Calculations with PBE in GPAW 26.7.0 determine the thickness of a hydrogen-capped film with (10-10) faces at which the minimum direct gap of C (P6_3/mmc) comes to 2.5 eV, within 0.1 eV. The choice of setting is restricted to 4.4, 8.7, 13.1 and 17.4 Å.

The search begins at 8.7 Å, giving 2.2 eV. Since the result is too low and the direction is not yet known, a second run at 4.4 Å follows, giving 2.5 eV. This meets the target within the tolerance, and no further runs are needed.